Searching over strain along [11-20] under uniaxial stress for a target mean nearest-neighbour distance in MoS2 (R3m)

Using PET-OMat-S+D3(BJ) in UPET, I searched for the strain along [11-20] under uniaxial stress that brings the mean nearest-neighbour distance of MoS2 (R3m) to 2.3959 Å, within 0.0007 Å. The settings are limited to 0, +1.2, +2.4 and +3.6 %, so any run has to use one of them.

The first run, at +1.2 %, gave 2.3936 Å. The value is too low, and one run alone does not show the direction. A second run at 0 % gave 2.3973 Å. This search ended without a match. 0 % and +1.2 % are next to each other among the available settings, and their results enclose 2.3959 Å, yet both fall outside the tolerance. I record 0 % as the closest, with 2.3973 Å. Interpolating linearly between them puts the target at about +0.5 %.